The problem is to find which of 16 crystals that contain titanium has a shear modulus of 43.72 GPa, within 4.00 GPa. The shear modulus is calculated with SevenNet-0 in SevenNet, for one candidate at a time.

For each candidate, the mean nearest-neighbour distance has already been calculated. The table gives these values.

```
candidate	mean nearest-neighbour distance (Å)
Sr2TiNbO6 (Fm-3m)	2.163
TiNbCrN3 (P3m1)	2.123
HfTiSO (P3m1)	2.304
TiMoN2 (Pmm2)	2.151
HfTiO (P2/m)	2.186
Hf2TiSnO8 (P2)	1.995
Ti2SiGeO8 (C2/m)	1.856
Ti2V2Mn2FeCo (P4mm)	2.474
TiCrCo2Sb2 (R3m)	2.526
Ba4ZrHfTi2O12 (I4/mmm)	2.204
BaSrHfTiO6 (Cm)	2.118
Ti2Ta2NbRu5 (P4/mmm)	2.709
Ca2TiNbO6 (Pmm2)	2.045
TiWB3 (Cmcm)	1.995
TiNi2MoSi2 (Pmc2_1)	2.385
Ti2CN (P4/mmm)	2.143
```

Earlier results for crystals that contain titanium show that those with a larger mean nearest-neighbour distance mostly have a lower shear modulus. This guides the choice of the next candidate. We begin with Hf2TiSnO8, for which the calculation gives 72.82 GPa. Too high a value calls for a larger mean nearest-neighbour distance. The next candidate is Sr2TiNbO6, at 2.163 Å, and it yields 77.26 GPa. The result for Sr2TiNbO6 has moved away from the target, contrary to the rule of thumb. Evidently the mean nearest-neighbour distance is not all that determines the outcome. The search continues. Since the value is too high, the next candidate should have a larger mean nearest-neighbour distance. We choose HfTiSO (2.304 Å), which gives 47.02 GPa. The value is within the tolerance of the target, and this crystal is the one sought.